## The mean nearest-neighbour distance across crystals that contain silicon: locating a target value

Which of 13 crystals that contain silicon has a mean nearest-neighbour distance of 2.2958 Å (tolerance 0.0300 Å)? Candidates are evaluated sequentially with SevenNet-0 in SevenNet.

For guidance, the already known mean atomic mass of the candidates is tabulated below.

```
candidate       structure  mean atomic mass (u)
Si7Sn3               Imm2                 55.27
Sr2SiN2Cl2           C2/m                 43.18
ZrSi5N8                Pm                 24.55
NbSi4C5             I-4m2                 26.53
CoNi2Si6           I4/mmm                 38.31
YAl2Si2             P-3m1                 39.81
Si3Ge5Sn2            P3m1                 68.48
ZnGa2SiO6          P4/mmm                 32.89
Zr2TiSiO8             I-4                 32.20
Hf3SiO8              C2/m                 57.63
Ni3Si          Cu3Au type                 51.04
Si3Ge8Sn6C3            Pm                 70.68
CoNiPd2Si2Ge2          Pm                 66.49
```

Candidates are ordered using a trend found earlier for crystals that contain silicon, in which a higher mean atomic mass mostly goes with a larger mean nearest-neighbour distance.

The first calculation, for Si7Sn3, yields 2.4359 Å. Since the result is too high, the next candidate has a lower mean atomic mass. Sr2SiN2Cl2, with 43.18 u, gives 2.2942 Å. As this result lies within tolerance of the target value, this crystal is the one sought.